For Ge5Sn (P3m1), the mean nearest-neighbour distance depends on the pressure. We look for the setting that gives 2.48 Å, within 0.01 Å, using TPSS in VASP 6.6.1. The available settings are limited to 0, 1.5, 3 and 6 GPa. Other settings cannot be computed.

Our first run is at 0 GPa. It yields 2.52 Å.

Here the result is too high. Since pressure usually brings the atoms closer together, we can tell where to look rather than guess. The next run uses 1.5 GPa, and it yields 2.50 Å.

Drawing a straight line through the last two results, we expect the target near 3.0 GPa. We run at 3 GPa, the closest setting available, and obtain 2.48 Å.

This is within the tolerance of the target, so the search ends after three runs.